# Band gap of InAs (wurtzite) as a function of thickness of a film with (10-10) faces

The thickness of a film with (10-10) faces is varied until the calculated band gap of InAs (wurtzite) comes within 0.050 eV of 0.945 eV. All runs use WC in SIESTA. These calculations used structures relaxed in advance with PBEsol. The setting can take only the values 3.7, 7.5, 11.2 and 14.9 Å, and no others are available for calculation.

The search begins at 14.9 Å, where the result is 0.494 eV. The value from the first run was too low, and that run already used an extreme setting. So the search can only go one way. 7.5 Å comes next and gives 0.921 eV. As this is within the tolerance of the target value, no further runs were made. The search required two runs.